## Searching among crystals that contain scandium for a target band gap

The task is to find which of 9 crystals that contain scandium has a band gap of 0.6 eV, within 0.1 eV. The band gap is calculated one candidate at a time with LDA in VASP. Before these calculations, the structures were relaxed with PBE+D3(BJ), which is a different method from the one used for the values here. Before starting, we already had the mean atomic mass for all candidates, given in the following table.

```
candidate           mean atomic mass (u)
ScGaS3 (P3m1)                      42.17
ScGaBAs3 (P6_3mc)                  58.38
ScSb3Te4Se2 (Pm)                  107.86
Sc3BiTe5Se (Cm)                   106.08
Sc2SeS2 (P-3m1)                    46.60
Sc2Bi2As3I3 (C2/m)                111.33
ScVSe2S2 (P3m1)                    52.99
ScInSe3 (P3m1)                     79.34
ScTaSb2Cl2 (P2/m)                  90.05
```

Among crystals that contain scandium, a higher mean atomic mass has mostly gone with a smaller band gap in earlier results. I used that to guide the choice.

The first candidate is ScGaBAs3, and its band gap comes out at 0.0 eV.

The value is too low. Going to a lower mean atomic mass leads to ScGaS3 at 42.17 u, which gives 1.1 eV.

A straight line through the last two results puts the target at a mean atomic mass of about 49.54 u. Of the crystals left, Sc2SeS2 comes nearest (46.60 u), and it gives 1.0 eV.

The value is too high. Going to a higher mean atomic mass leads to ScVSe2S2 at 52.99 u, which gives 0.0 eV.

So the search ends here with no hit. It is worth seeing how that conclusion is reached. The results and the guiding rule together say the wanted crystal should have a mean atomic mass between 46.60 u and 52.99 u, and when I checked the candidates we had not run yet, none of them fell between those values. The closest result was Sc2SeS2's, at 1.0 eV.